Target: a density of 6.57 g/cm³ for GaIn3N4 (P-43m), within 0.02 g/cm³, set by biaxial strain in the (110) plane. Runs use PET-OMat-S+D3(BJ) in UPET. The accessible settings are limited to 0, +1.2, +2.4 and +3.6 %.

The first run, at +3.6 %, gives 6.37 g/cm³. The current value is too low. It is known that stretching a crystal usually lowers its density, so the search moves to +1.2 % and obtains 6.58 g/cm³. The result is within the tolerance, so the search stops here, after two runs. Between the runs, interpolation gives 6.57 g/cm³ at about +1.31 %.